Problem: which of 11 crystals that contain zinc has a minimum direct gap of 2.7 eV, within 0.1 eV? We calculate the minimum direct gap one candidate at a time, with HSE06 in VASP 6.6.1. The crystal structures were relaxed beforehand with r2SCAN. The following table lists the mean atomic mass of each candidate, which is known beforehand.

```
candidate   structure  mean atomic mass (u)
ZnCdSeS          Pmm2                    72
Zn3Cd2TeS4        R3m                    68
MgZnCd2O4        Amm2                    47
Mg3ZnTe4         Cmmm                    81
Zn2CdHg3S6       P3m1                    86
Mg5Zn2Se7        Immm                    58
MgZnCdO3       P2_1/m                    42
ZnSe           P6_3mc                    72
ZnCu2GeS4         I-4                    49
ZnCd3Te4        P-43m                   114
Mg4ZnO5        I4/mmm                    24
```

We can use a trend found in earlier results for crystals that contain zinc. In these crystals, the minimum direct gap is mostly smaller where the mean atomic mass is higher. That guides our choice.

The search begins with ZnSe, which gives 2.5 eV. The last result lies below the target. We pick Zn3Cd2TeS4, since its mean atomic mass of 68 u is lower. Its result is 0.5 eV. The result for Zn3Cd2TeS4 moved away from the target. This goes against the rule of thumb. Clearly the mean atomic mass is not all that counts. We continue the search. We are below the target. We therefore move to a lower mean atomic mass. The candidate Mg4ZnO5 has 24 u and gives 5.5 eV. A straight line through the last two results puts the target at a mean atomic mass of about 49 u. Of the remaining crystals, ZnCu2GeS4 comes nearest, with 49 u. It gives 2.0 eV. We draw a straight line through the last two results. It reaches the target near a mean atomic mass of 44 u. The closest candidate left is MgZnCdO3 (42 u), which gives 2.8 eV. This is within the tolerance. So this crystal is the one we were looking for.